The share of N replaced by As is varied until the calculated density of InN (zinc blende) comes within 0.1 g/cm³ of 5.9 g/cm³. All runs use r2SCAN in VASP. The admissible settings for a run are limited to 0, 25, 50, 75 and 100 %.

The first run, at 50 %, gives 6.2 g/cm³. With the value too high and the trend unknown, the next run is placed at 25 %, giving 6.5 g/cm³.

A linear estimate from the last two runs places the target near 75 %. The closest available setting is 75 %, which gives 5.9 g/cm³. As this is within the tolerance of the target value, no further runs were made. The search required three runs.